The question addressed here is at which strain along [111] under uniaxial stress the mean nearest-neighbour distance of InSb (zinc blende) reaches 2.819 Å, within 0.001 Å, and calculations with UPET 0.3.1 at the PET-MAD-S 1.6 level are used to answer it. In practice this question can only be addressed at -1.2, 0, +1.2 and +2.4 %, since these are the only settings at which runs are possible.

At 0 %, the initial calculation yields 2.832 Å. The result so far was too high, and since stretching a crystal usually moves its atoms apart, the next run used -1.2 %, which gave 2.818 Å. Since this meets the target of 2.819 Å within the tolerance, the search ended here, having required two runs in all. Exactly 2.819 Å would, by interpolation between the runs, be attained near -1.11 %.